The task is to find the thickness of a film with (10-10) faces at which CdTe (wurtzite) has a minimum direct gap of 1.623 eV, within 0.030 eV. The runs use r2SCAN+rVV10 in VASP. All structures come from an earlier relaxation with r2SCAN, a different method. Only the following settings are available: 4, 7.9, 11.9 and 15.8 Å.

Starting at 7.9 Å, the result is 1.770 eV. Since the value is too high and a single run gives no direction, a second run follows at 4 Å, with 2.124 eV. The last step went the wrong way, so the next run is at 11.9 Å, on the other side. It gives 1.628 eV. That result is close enough to the target of 1.623 eV, and the search stops after three runs.